### Adjusting pressure to reach a specified density of states near the Fermi level in NbCo2 (P6_3/mmc)

Target: a density of states near the Fermi level of 1.375 states/eV per atom (tolerance 0.006 states/eV per atom) for NbCo2 (P6_3/mmc), to be reached by adjusting the pressure. Method PBEsol, code GPAW 26.7.0. Only the settings 0, 5, 10 and 20 GPa are available for runs.

Starting at 0 GPa gives 1.498 states/eV per atom. Too high at the extreme setting, so the next run moves inward. At 10 GPa the result is 1.429 states/eV per atom. A straight line through the last two runs reaches the target at about 17.8 GPa. The nearest available setting is 20 GPa, which gives 1.372 states/eV per atom. This is within the tolerance, and the search ends after three runs.